This search goes through 9 crystals that contain strontium to find a shear modulus of 27.92 GPa, within 1.00 GPa. One candidate is calculated at a time, using PET-OMAD-S in UPET 0.3.1.

Known values of the mean nearest-neighbour distance, from earlier calculations, are listed for each candidate below.

```
candidate	mean nearest-neighbour distance (Å)
SrCa3Te4 (Pm-3m)	3.1891
Sr4Te3S (Pm-3m)	3.2347
SrLi (CsCl type)	3.6184
Sr2AlCdHg4 (R-3m)	3.1277
SrHCl (P6_3/mmc)	2.5974
SrSe (rock salt)	3.0986
Sr3CaTe4 (Pm-3m)	3.2657
BaSr2Al3Ge3H3 (R3)	2.1303
SrMgTe4 (P2_1/c)	2.8947
```

Earlier results for crystals that contain strontium show that those with a larger mean nearest-neighbour distance mostly have a lower shear modulus. This guides the choice of the next candidate.

1. First comes BaSr2Al3Ge3H3, with a shear modulus of 36.11 GPa.
2. That is too high, so the next candidate has a larger mean nearest-neighbour distance: SrHCl, with 2.5974 Å. It gives 32.28 GPa.
3. Joining the last two results by a straight line suggests a mean nearest-neighbour distance of about 3.1291 Å. Sr2AlCdHg4, at 3.1277 Å, is the nearest remaining candidate and gives 6.80 GPa.
4. Too low. The search moves to a smaller mean nearest-neighbour distance and takes SrMgTe4 (2.8947 Å). Its result is 11.55 GPa.

No match was found. Judging by the results so far and the rule behind the search, the mean nearest-neighbour distance of the wanted crystal should lie between 2.5974 Å and 2.8947 Å. No candidate left to try has a mean nearest-neighbour distance in that interval. The closest was SrHCl, at 32.28 GPa.